We want the pressure at which GaAs (zinc blende) has a volume per atom of 21.1 Å³, within 0.1 Å³. The calculations for this are done with PBEsol in Quantum ESPRESSO. We can only run the calculations at the following settings: 0, 2, 4, 6 and 8 GPa. Values in between are not available.

For a start, we try 0 GPa, which gives 22.7 Å³.

Our result is too high, so we need to move the setting. We know that pressure lowers the volume per atom. That points us to 4 GPa, which gives 21.6 Å³.

A linear estimate based on the last two runs points to about 5.8 GPa. At 6 GPa, the nearest available setting, the result is 21.1 Å³.

This result is within the tolerance, and we are done after three runs.

The table below lists every run described above, in the order in which it was made.

```
pressure (GPa)	volume per atom (Å³)
0	22.7
4	21.6
6	21.1
```